Take ZnS (zinc blende). We change its share of Zn replaced by Mg until the volume per atom is 20.7 Å³, within 0.2 Å³. The calculations are PET-OMAD-S, done in UPET. The catch is that runs exist for 0, 25, 50, 75 and 100 % and for nothing in between.

The search begins at 0 %, which gives 19.2 Å³. At the extreme setting used first, the computed value is too low. The remaining settings lie on a single side, and 25 % is taken next. It gives 20.0 Å³. From a straight line through the last two runs, the target sits at roughly 47 %. Running at 50 %, the closest option, gives 20.8 Å³. That is close enough to the target. The search took three runs.